Which strain along [1-100] under uniaxial stress gives WSe2 (P6_3/mmc) the wanted mean nearest-neighbour distance

At which strain along [1-100] under uniaxial stress does the mean nearest-neighbour distance of WSe2 (P6_3/mmc) come to 2.5212 Å, within 0.0003 Å? This was answered with GFN1-xTB calculations in tblite 0.8.0. Runs were possible only at -1, 0, +1 and +2 %.

A first calculation at 0 % returned 2.5198 Å. It is known that stretching a crystal usually moves its atoms apart. Because the current value was too low, +2 % was chosen next. It gave 2.5212 Å. Target met at +2 %, with 2.5212 Å, after two runs.